## The biaxial strain in the (0001) plane at which Mg2SiGeO6 (R3) attains a chosen minimum direct gap

For Mg2SiGeO6 (R3), we searched for the biaxial strain in the (0001) plane that brings the minimum direct gap to 7.496 eV, allowing a deviation of 0.030 eV, using PBE0@PBE as implemented in GPAW. Structural relaxation was carried out separately, with LDA, ahead of these calculations. Runs are available at 0, +0.5, +1 and +1.5 % and at no other settings.

At 0 %, the starting point, the result is 7.726 eV. Because the first run was already at a limit of the range and came out too high, the remaining choices all fall on one side. +1 % was next in line and produced 7.395 eV.

A straight line through the last two runs reaches the target at about +0.69 %. The nearest available setting is +0.5 %, which gives 7.561 eV. No available setting meets the tolerance. The target of 7.496 eV lies between the results for the neighbouring settings +0.5 % and +1 %, but neither is close enough. The nearer of the two is +0.5 %, at 7.561 eV, and a straight line between the two results reaches the target at about +0.70 %.